## Selecting one of the crystals that contain phosphorus by its elastic constant C33

Our task is to find, among 10 crystals that contain phosphorus, a crystal whose elastic constant C33 equals 33.4 GPa within 8.0 GPa. Calculations with PET-OMAD-S in UPET are carried out for one candidate at a time.

Earlier calculations provide the mean nearest-neighbour distance for every candidate. These values are collected below.

| candidate | mean nearest-neighbour distance (Å) |
|---|---|
| Rb4HgP2 (R-3m) | 2.9716 |
| GaIn4P5 (I-4m2) | 2.4951 |
| K4ZnP2 (R-3m) | 2.8075 |
| Li2CuPS4 (I-4) | 2.1812 |
| Al2Ga4P3N3 (P3m1) | 2.0631 |
| Ga2PN (R3m) | 2.0625 |
| In2AuP3 (P3m1) | 2.4661 |
| Mg2ZnAsP (P3m1) | 2.5600 |
| CaMg2PN (P4/mmm) | 2.3125 |
| InB2SbP2 (P3m1) | 2.1463 |

Among crystals that contain phosphorus, a larger mean nearest-neighbour distance has mostly gone together with a lower elastic constant C33 in earlier results. We use this tendency to choose among the candidates. The search starts at Al2Ga4P3N3, whose calculated elastic constant C33 is 239.0 GPa. The result exceeds the target. We therefore turn to K4ZnP2, whose mean nearest-neighbour distance is larger at 2.8075 Å, and obtain 42.6 GPa. Since the value is too high, the next candidate should have a larger mean nearest-neighbour distance. We choose Rb4HgP2 (2.9716 Å), which gives 36.6 GPa. The result matches the target of 33.4 GPa within the tolerance, so this is the crystal we were looking for.